### Search for the biaxial strain in the (100) plane that gives SiGeO4 (P-42_1m) the wanted mean nearest-neighbour distance

At which biaxial strain in the (100) plane does the mean nearest-neighbour distance of SiGeO4 (P-42_1m) reach 1.7862 Å, within 0.0020 Å? This was determined with PBEsol calculations in VASP. At -1.6, -0.8, 0, +0.8 and +1.6 %, and at no other setting, runs could be performed.

At 0 %, the initial value is 1.7951 Å. Because stretching a crystal usually moves its atoms apart, a result that is too high points to -1.6 % as the next setting. That run gives 1.7800 Å. From a straight line through the two most recent results, the target should be met at roughly -0.94 %. At -0.8 %, the nearest available setting, the result is 1.7875 Å. With this value inside the tolerance, the search is complete.